GPAW calculations with PBE guide the search. The target is a minimum direct gap of 0.76 eV for ScSb3Te3Se3 (Cm), within 0.02 eV. We vary the pressure. The runs exist for 0, 1, 2 and 3 GPa, and for no other settings.

Run one uses 0 GPa and yields 0.89 eV. The first run used a setting at one end of the range and gave a value that is too high. Only settings on one side remain. The next run therefore uses 2 GPa, which gives 0.63 eV. The last two runs give a linear estimate of about 1.0 GPa. We choose 1 GPa, the closest setting, and find 0.75 eV. We are within the tolerance now, and the search stops after three runs.